Here the question is at which biaxial strain in the (001) plane the volume per atom of AlGaB4N6 (Pm) comes to 7.266 Å³ (within 0.020 Å³). Calculations with r2SCAN in VASP provide the answer. Runs are available at -3, -2, -1 and 0 % and at no other settings.

A first run at −1 % returns 7.397 Å³.

The value so far is too high. Since stretching a crystal usually gives it more volume, the next run moved to −2 %, which gave 7.268 Å³. With 7.268 Å³ at −2 %, the target of 7.266 Å³ is met. The search took two runs.